The task is to find, among 15 crystals of space group R-3m, one whose volume per atom is 14.7 Å³ within 0.7 Å³. Calculations use LDA in CP2K, one crystal at a time. The candidates and their known mean atomic masses:

<table>
<tr><th>candidate</th><th>mean atomic mass (u)</th></tr>
<tr><td>La2Se3</td><td>102.95</td></tr>
<tr><td>ScAlN2</td><td>24.99</td></tr>
<tr><td>MgSe2</td><td>60.75</td></tr>
<tr><td>Sn2SeS</td><td>87.11</td></tr>
<tr><td>AgHF2</td><td>36.72</td></tr>
<tr><td>Bi3Se4</td><td>134.69</td></tr>
<tr><td>In2Te2S</td><td>103.38</td></tr>
<tr><td>SnC</td><td>65.36</td></tr>
<tr><td>Si3Sn2</td><td>64.33</td></tr>
<tr><td>Ti3NO3</td><td>29.37</td></tr>
<tr><td>CuSbF4</td><td>43.55</td></tr>
<tr><td>Zr2PC</td><td>56.36</td></tr>
<tr><td>Pb4SeS3</td><td>125.49</td></tr>
<tr><td>AgBiS2</td><td>95.24</td></tr>
<tr><td>MgPbSe2</td><td>97.36</td></tr>
</table>

Among crystals of space group R-3m, a higher mean atomic mass has mostly gone with a larger volume per atom in earlier results, and the choice follows this.

The first candidate is In2Te2S. Its volume per atom comes out at 26.8 Å³. Too high, so next is AgHF2, with its lower mean atomic mass (36.72 u). It comes out at 13.3 Å³. On a straight line through the last two points, the target lies near a mean atomic mass of 43.63 u. CuSbF4 (43.55 u) is nearest and yields 13.0 Å³. Against the rule of thumb, CuSbF4 moved the result away from the target, so mean atomic mass alone does not decide. The search continues. To bring the value up, MgSe2 follows, whose mean atomic mass of 60.75 u is higher. Result: 24.4 Å³. A straight line through the last two results puts the target at a mean atomic mass of about 46.11 u. Of those left, Zr2PC comes nearest (56.36 u) and gives 14.9 Å³. This crystal is the one looked for, found after five runs.